The goal is a lattice parameter c of 11.31 Å, within 0.02 Å, for Ba2YCu3O8 (P4/mmm). The setting to adjust is the pressure, and each run uses r2SCAN in VASP 6.6.1. Keep in mind that calculations are possible at 0, 2, 4 and 8 GPa only.

We start at 0 GPa and obtain 11.42 Å. So far the result is too high, and it is known that pressure usually shortens the lattice parameters. The search therefore continues with 4 GPa and obtains 11.28 Å. The runs at 0 GPa and 4 GPa bracket the target. Between them, at 2 GPa, the result is 11.36 Å. No setting meets the tolerance. The target of 11.31 Å lies between the results for 2 GPa and 4 GPa, two neighbouring settings, but neither is close enough. The closer one is 4 GPa, with 11.28 Å. A straight line between the two results reaches 11.31 Å at about 3.2 GPa.